**Crystals that contain titanium: selection by volume per atom**

Using PBE in Quantum ESPRESSO 7.5, the volume per atom is calculated for candidates from a set of 11 crystals that contain titanium, one after another, until one reaches 12.0 Å³ within 0.2 Å³.

The mean atomic mass of each candidate is already known and is listed in the table below.

| candidate | structure | mean atomic mass (u) |
|---|---|---|
| Zr2TiSiO8 | Cmm2 | 32.2 |
| BaTiAl2O6 | R32 | 33.5 |
| HfTiCu2Si4 | P4mm | 58.2 |
| TiTaAl4 | Imma | 56.1 |
| Zr2TiMoSi4 | Pm | 54.8 |
| Sr2TiSnO6 | I4/m | 43.8 |
| HfTiGe2 | Cmmm | 92.9 |
| TiNbVCo9 | P4mm | 60.2 |
| Ti4Al7Pt | Pmmm | 48.0 |
| SrCaZrTiO6 | F-43m | 36.3 |
| TiMo7 | P2/m | 89.9 |

The choice is guided by earlier results for crystals that contain titanium, in which a higher mean atomic mass was mostly accompanied by a larger volume per atom.

The calculation for SrCaZrTiO6, the first candidate, gives 13.1 Å³.

The result lies above the target, so the search turns to Zr2TiSiO8, whose mean atomic mass of 32.2 u is lower. Its calculated value is 11.1 Å³.

A linear estimate from the last two results suggests a mean atomic mass of roughly 34.0 u. The closest remaining candidate is BaTiAl2O6 (33.5 u), which yields 11.2 Å³.

The interval from 33.5 u to 36.3 u is where, according to the results and the guiding rule, the mean atomic mass of the wanted crystal should lie. None of the candidates not yet computed falls inside it, and the search therefore ended without a result. Its closest approach was BaTiAl2O6, at 11.2 Å³.